Which of 8 crystals of space group Pa-3 has a formation energy of -0.36 eV/atom, to within 0.01 eV/atom? Calculations with LDA in Quantum ESPRESSO, one candidate at a time, answer this. The following table lists the candidates together with their mean atomic mass, known beforehand.

```
candidate  mean atomic mass (u)
PdSe2                      88.1
WS2                        82.7
CdTe2                     122.5
AlSb                       74.4
MnS2                       39.7
NiAs2                      69.5
CdS2                       58.8
PdS2                       56.8
```

Previous results for crystals of space group Pa-3 point to a trend: a higher mean atomic mass mostly comes with a higher formation energy. The search follows this trend. The first candidate is AlSb, and its formation energy comes out as -0.06 eV/atom. The result is too high. Choosing a lower mean atomic mass, we take MnS2, whose mean atomic mass is 39.7 u, and get -0.74 eV/atom. The linear estimate from the last two results is a mean atomic mass of about 59.1 u. The closest remaining candidate is CdS2, at 58.8 u, which gives -0.46 eV/atom. From a straight line through the last two results, the mean atomic mass we want is about 65.6 u. The nearest remaining candidate is NiAs2 (69.5 u), giving -0.29 eV/atom. Outcome: no match. The mean atomic mass being sought should lie between 58.8 u and 69.5 u, judging by the results and the rule behind the search, yet no untried candidate has a mean atomic mass in that interval. The best we managed was -0.29 eV/atom, for NiAs2.